### Finding the share of S replaced by N that gave Sc2SnS4 (P4/mmm) a set lattice parameter c

The question was at which share of S replaced by N the lattice parameter c of Sc2SnS4 (P4/mmm) came to 5.19 Å, within 0.01 Å. This was answered by PBEsol calculations in Quantum ESPRESSO. Only the settings 0, 6.25, 12.5 and 25 % were available for runs.

First run at 0 %: 5.27 Å. The result of the first run, made at an end of the range of settings, was too high. That left only the settings on one side. 12.5 % was tried next and gave 5.15 Å.

The last two results, joined by a straight line, put the target near 8.3 %. The next run was at 6.25 %, the closest available, and gave 5.22 Å. Neither 6.25 % nor 12.5 % gave a result within the tolerance, although the target of 5.19 Å fell between them and no setting lay between the two. The nearest result was 5.22 Å, from 6.25 %. Interpolating linearly between them gave an estimate of about 8.9 %.